# Screening crystals that contain gallium by mean nearest-neighbour distance

The aim is to find, among 13 crystals that contain gallium, one with a mean nearest-neighbour distance of 2.059 Å, within 0.030 Å. Candidates are calculated one by one with WC in ABINIT.

The table lists the known mean atomic mass of each candidate.

| candidate | mean atomic mass (u) |
|---|---|
| Ga2CoRu (Heusler) | 75 |
| LiGa2Ru (Heusler) | 62 |
| GaAlN2 (P3m1) | 31 |
| GaAlP2 (P-4m2) | 40 |
| AlGa2As2P (P3m1) | 58 |
| GaN (rock salt) | 42 |
| GaN (wurtzite) | 42 |
| YGa2 (P6/mmm) | 76 |
| GaBP2 (P3m1) | 36 |
| Ga2RhRu (Heusler) | 86 |
| AlGa2SbAs2 (P3m1) | 73 |
| GaAlP2 (P3m1) | 40 |
| GaBN2 (P3m1) | 27 |

The choice draws on earlier results for crystals that contain gallium: there, a higher mean atomic mass usually comes with a larger mean nearest-neighbour distance. For YGa2, the first candidate, the mean nearest-neighbour distance comes out as 2.651 Å. Too high, so the search moves to a lower mean atomic mass and takes GaAlP2 (P-4m2) (40 u), which yields 2.364 Å. The value exceeds the target, which points to a lower mean atomic mass. GaBN2, with 27 u, gives 1.653 Å. The last two results, joined by a straight line, place the target at a mean atomic mass of about 34 u. GaBP2, at 36 u, is nearest and gives 2.097 Å. A straight line through the last two results puts the target at a mean atomic mass of about 35 u. Of the remaining candidates, GaAlN2 comes nearest, at 31 u, and gives 1.910 Å. After five runs, the search stops without a result. The results and the search rule place the wanted mean atomic mass between 31 u and 36 u. None of the untried candidates lies in this interval. The nearest value came from GaBP2: 2.097 Å.